We want the biaxial strain in the (110) plane at which Ni4N (Pm-3m) has a volume per atom of 9.677 Å³, within 0.008 Å³. To find it, runs are made with LDA in VASP. Calculations can be run only at the following settings: -1, -0.5, 0, +0.5 and +1 %.

A first calculation at 0 % yields 9.642 Å³.

The value so far is too low. Since stretching a crystal usually gives it more volume, the next setting to try is +1 %, which gives 9.721 Å³.

A linear estimate from the last two runs puts the target at roughly +0.44 %. We therefore run at +0.5 %, the closest available setting, and obtain 9.681 Å³.

This is within the tolerance of the target, and the search is complete.